Using r2SCAN in GPAW 26.7.0, we searched for the pressure at which In3Cu2Sn (Amm2) has a lattice parameter a of 4.3854 Å, within 0.0030 Å. Only 0, 1.5, 3 and 4.5 GPa are available as settings for the runs.

At 0 GPa, the result is 4.4008 Å.

The current result is too high. Because pressure usually shortens the lattice parameters, the search moved to 1.5 GPa, which gave 4.3846 Å. This lies within the tolerance, which ends the search after two runs.